## Search over share of P replaced by As for a specified effective electron mass of MgP4 (P2_1/c)

For MgP4 (P2_1/c), the share of P replaced by As is sought at which the effective electron mass equals 0.37 mₑ to within 0.01 mₑ. The effective electron mass is calculated with r2SCAN+rVV10 using VASP. Structural relaxation was carried out separately, with HSE06, before the present calculations. Only the settings 12.5, 50, 75 and 100 % were available for the calculations.

The initial run at 75 % returned 0.33 mₑ.

As the value is too low and the direction is not yet known, a second point was calculated at 50 %. The result was 0.37 mₑ. The target is thus met within the tolerance, and the search concludes.